Goal: find the share of Si replaced by Hf at which Si3SnO8 (C2/m) has a lattice parameter c of 4.7494 Å (±0.0200 Å). All runs used PBE in VASP. Runs are only available at 0, 33.3, 66.7 and 100 %.

The first run, at 100 %, gives 4.8576 Å.

The value from the first run, at the edge of the available settings, is too high. That leaves one direction only, and 66.7 % gives 4.7369 Å. That is within the tolerance, so the search stops here.